Band gap of ScInN2 (R-3m) as a function of strain along [0001] under uniaxial stress: locating a target value

The aim is to find the strain along [0001] under uniaxial stress at which the band gap of ScInN2 (R-3m) reaches 1.996 eV, to within 0.001 eV. This is answered with PBE calculations in Quantum ESPRESSO. Note on method: the structures were relaxed with PBEsol ahead of, and independently of, the calculations reported here. The available runs are restricted to -2.25, -1.5, -0.75 and 0 %.

Run one is made at 0 % and gives 1.902 eV. The first run was made at one end of the range of settings, and its value came out too low. Only settings on one side of it therefore remain, so -1.5 % was run next, giving 1.996 eV. That lies within tolerance of the target of 1.996 eV, and the search stops after two runs.